**Finding the thickness of a film with (100) faces that gives W2MoSi6 (C2/m) the wanted density of states near the Fermi level**

For W2MoSi6 (C2/m), we look for the thickness of a film with (100) faces at which the density of states near the Fermi level comes to 0.47 states/eV per atom, allowing 0.04 states/eV per atom either way. We use PBE in VASP 6.6.1 for each calculation. One practical point before we go on: calculations can be done only at 3.9, 7.9, 11.8 and 15.7 Å.

For a start, we try 15.7 Å, which gives 0.34 states/eV per atom.

Here is what we know so far: the first run used the end of the range, and its value is too low. The remaining settings all lie on one side of it. Trying 11.8 Å next, we get 0.47 states/eV per atom.

That is close enough to the target of 0.47 states/eV per atom, so the search stops here after two runs.